The target is a film height of 7.01 Å for Sb4Te3Se3 (single layer), with an accepted deviation of 0.02 Å. The required biaxial strain in its plane is found from a series of PBEsol calculations in VASP. Calculations can be performed only at 0, +1.5, +3 and +4.5 %.

The initial setting is 0 %, for which the calculation gives 7.24 Å. Because the first run was placed at the end of the available range and its value was too high, the search is restricted to the settings on one side. The next run uses +1.5 %, and 7.12 Å is obtained. A linear estimate places the target at about +2.9 %. Since +3 % is the nearest setting available, the next run is made there, with a result of 7.00 Å. This result is accepted as within the tolerance, and the search is concluded.

A complete record of the runs is given in the following table, ordered as they were performed.

| strain (%) | height (Å) |
|---|---|
| 0 | 7.24 |
| 1.5 | 7.12 |
| 3 | 7.00 |